Target ionisation energy: 4.039 eV, within 0.100 eV. Candidates: 12 films that contain oxygen. Calculated one by one, PBEsol, Quantum ESPRESSO. Each candidate already has a calculated mean nearest-neighbour distance. The values are below.

| candidate | crystal structure | film | mean nearest-neighbour distance (Å) |
|---|---|---|---|
| LiIO3(10-10) | P6_3 | 14.0 Å | 1.87 |
| CsReO4(001) | I4_1/amd | 11.0 Å | 1.96 |
| MgZnO2(11-20) | R-3m | 6.0 Å | 2.00 |
| YIn2Cu3O6(010) | C2/m | 5.1 Å | 1.88 |
| BiVO4(001) | I4_1/a | 8.7 Å | 1.82 |
| LiAlO2(11-20) | R-3m | 8.4 Å | 1.88 |
| La3Ga3S2O7(100) | – | 8 Å, S at the surface | 2.08 |
| GeSnO4(010) | Cmmm | 6.6 Å | 1.92 |
| In2CO(11-20) | P-6m2 | 3.9 Å | 2.14 |
| SiO2(110) | C222_1 | 4.3 Å | 1.63 |
| LaCuSeO(100) | P4/nmm | 4.0 Å | 2.33 |
| TaNbO5(100) | Pmn2_1 | 5.8 Å | 1.86 |

For films that contain oxygen, a larger mean nearest-neighbour distance mostly goes with a lower ionisation energy. That is from earlier results. We use it to pick the next candidate.

First calculation, YIn2Cu3O6(010): 4.794 eV.

Too high. Next comes CsReO4(001), whose mean nearest-neighbour distance is larger at 1.96 Å. Its result is 7.454 eV.

CsReO4(001) breaks the trend. Cannot rely on mean nearest-neighbour distance alone. Search goes on. Over target, so larger mean nearest-neighbour distance next. Candidate LaCuSeO(100), mean nearest-neighbour distance 2.33 Å. Result: 4.012 eV.

So this crystal meets the target of 4.039 eV. Search finished after three runs.